Matching a required volume per atom within crystals that contain aluminium

Which of 10 crystals that contain aluminium has a volume per atom of 7.088 Å³, to within 0.700 Å³? Each candidate is calculated in turn with PBEsol+D3(BJ) in GPAW. The mean atomic mass of each candidate is already known and is listed below.

| candidate | structure | mean atomic mass (u) |
|---|---|---|
| Al2SbAs | R3m | 62.7 |
| NaAlSi | half-Heusler | 26.0 |
| Al2GaP2N | P3m1 | 33.3 |
| Mg2AlAuTe4 | I-42m | 97.9 |
| Al4GaInAs6 | C222 | 61.8 |
| Al2AsP | Pmn2_1 | 40.0 |
| AlHO2 | Pmmn | 15.0 |
| AlHO2 | Pnnm | 15.0 |
| Al2InAsP2 | I-4m2 | 50.9 |
| Al2Cu | antifluorite | 39.2 |

The choice is guided by earlier results for crystals that contain aluminium: in these, the volume per atom is mostly larger where the mean atomic mass is higher.

The first candidate is Al2Cu, with a volume per atom of 15.215 Å³. As the result is too high, the search moves to a lower mean atomic mass, choosing AlHO2 (Pmmn) (15.0 u). This gives 7.774 Å³. This crystal is therefore the one that was looked for, and no further candidates need checking.